This memo tracks a search on Sc5InN6 (Cmmm). The biaxial strain in the (001) plane is varied until the minimum direct gap is 0.398 eV within 0.006 eV. All runs use PBEsol in Quantum ESPRESSO. We can run at -3, -2, -1 and 0 % and at no other setting.

At 0 %, the first calculation gives 0.427 eV. Run one was made at an extreme setting and came out too high. That leaves settings on one side only. -2 % is next, with a result of 0.354 eV. The last two points, joined by a straight line, hit the target near -0.8 %. Next run: -1 %. Result: 0.394 eV. That meets the target of 0.398 eV within the tolerance. No further runs are needed.